Finding the strain along [001] under uniaxial stress that gives BaCu2O2 (I4_1/amd) a chosen minimum direct gap

The question is which strain along [001] under uniaxial stress brings the minimum direct gap of BaCu2O2 (I4_1/amd) to 1.292 eV, within 0.010 eV. Runs with PBEsol in VASP 6.6.1 are used to find it. The available runs cover the settings 0, +1, +2 and +3 %. No other setting can be run.

A first calculation is made at +3 %. It yields 1.531 eV. The first run was made at an extreme setting. Its result was too high. This left only the settings on one side as candidates. The next choice was +2 %, which gave 1.481 eV. The result moved toward the target without reaching it. A run further along, at 0 %, gives 1.293 eV. This value is within the tolerance. The search ends after three runs.